The question was at which share of Si replaced by Sn the mean nearest-neighbour distance of Si3Ge5 (P-43m) reached 2.49 Å, within 0.01 Å. We answered it with r2SCAN calculations in VASP 6.6.1. The available settings were 0, 33.3, 66.7 and 100 %. No others could be used.

The search began at 100 %, which gave 2.56 Å.

The first run sat at the edge of the available settings, and its value came out too high. That left one side to search. 66.7 % came next and gave 2.49 Å.

That fell within the tolerance. No further run was needed.